Question: at which biaxial strain in the (001) plane does the volume per atom of TiNbMoSi6 (P2) reach 14.33 Å³, within 0.06 Å³? Calculations with WC in SIESTA 5.4.2 answer it. Runs are possible only at -1.2, 0, +1.2 and +2.4 %.

The first run, at 0 %, gives 13.94 Å³. The current result is too low. It is known that stretching a crystal usually gives it more volume. This points to +2.4 %, which gives 14.48 Å³. A linear estimate places the target at about +1.7 %. Since +1.2 % is the nearest available setting, the next run uses it and gives 14.20 Å³. No setting reaches 14.33 Å³ within the tolerance. +1.2 % and +2.4 % are neighbours, and their results bracket the target, but neither lies within the tolerance. The closest is +1.2 %, with 14.20 Å³. A straight line between the two results reaches 14.33 Å³ at about +1.8 %.

This table collects the runs described above and keeps their original order.

```
strain (%),volume per atom (Å³)
0,13.94
2.4,14.48
1.2,14.20
```